I want to find the pressure at which Cu (fcc) has a density of 9.598 g/cm³, within 0.030 g/cm³. For this, I run PET-OMAD-S calculations in UPET. The protocol allows runs at 0, 1.5, 3 and 6 GPa and at no other settings.

My first calculation is at 0 GPa, with a result of 9.323 g/cm³.

So far the value is too low. It is known that pressure raises the density. I therefore choose 1.5 GPa as the next setting and obtain 9.413 g/cm³.

The linear estimate from the last two runs is about 4.6 GPa. The closest setting is 6 GPa. It gives 9.670 g/cm³.

The results at 1.5 GPa and 6 GPa bracket the target. Next I take 3 GPa, between the two, with a result of 9.502 g/cm³.

No available setting meets the tolerance. The target of 9.598 g/cm³ lies between the results for 3 GPa and 6 GPa, which are neighbouring settings, but neither result is close enough. The closer of the two is 6 GPa, at 9.670 g/cm³. A straight line between the two results reaches 9.598 g/cm³ at about 4.7 GPa.